# Finding a chosen electron affinity among films with (11-20) faces

This entry searches 10 films with (11-20) faces for one with an electron affinity of 3.35 eV, within 0.04 eV. Each candidate is calculated in turn with PBE in CP2K 2026.2. The structures used here come from an earlier relaxation with LDA. For each candidate, the band gap is known from earlier calculations:

| candidate | crystal structure | film | band gap (eV) |
|---|---|---|---|
| CdHgTeS(11-20) | P3m1 | 8.7 Å | 1.16 |
| Pb2TeSe(11-20) | R-3m | 8.8 Å | 0.85 |
| Zn5Se2S3(11-20) | R3m | 7.6 Å | 2.47 |
| LiGaO2(11-20) | R-3m | 4.3 Å | 2.09 |
| CaZn2Sb2(11-20) | P-3m1 | 6.6 Å | 0.32 |
| Ga2AsP(11-20) | R3m | 9.7 Å | 0.80 |
| Ga3SbAsP(11-20) | P3m1 | 4.0 Å | 1.53 |
| Ga3AsP2(11-20) | P3m1 | 7.7 Å | 1.09 |
| MgSnSeS(11-20) | R3m | 7.8 Å | 1.32 |
| Si2GeC(11-20) | P3m1 | 6.8 Å | 0.16 |

In earlier results for films with (11-20) faces, the ones with a larger band gap mostly had a smaller electron affinity. This serves as a guide for the search.

The first crystal calculated is MgSnSeS(11-20). Its electron affinity is 3.48 eV. To bring the value down, a crystal with a larger band gap is needed. Ga3SbAsP(11-20), with a band gap of 1.53 eV, gives 3.55 eV. The result for Ga3SbAsP(11-20) moved away from the target, against the rule of thumb, so the band gap is not all that counts. The search goes on. Since the result is above the target, a crystal with a larger band gap comes next. LiGaO2(11-20), at 2.09 eV, gives 3.34 eV. This crystal is within the tolerance, and the search is complete.